At which thickness of a hydrogen-capped film with (100) faces does the electron affinity of SiSn (Pmma) come to 3.6 eV, within 0.1 eV? We answer this with HSE06 calculations in VASP 6.6.1. All calculations start from structures relaxed with LDA. We can only run the calculation at 4.1, 8.3, 12.4 and 16.6 Å.

We start at 4.1 Å, which gives 2.8 eV. A first run at the outermost setting gave a value that was too low. The only way to go from there is toward the other end, so we tried 12.4 Å next and got 3.4 eV. The last step went the right way but not far enough, so we go further, to 16.6 Å. That gives 3.6 eV. That falls within the tolerance, which finishes the search after three runs.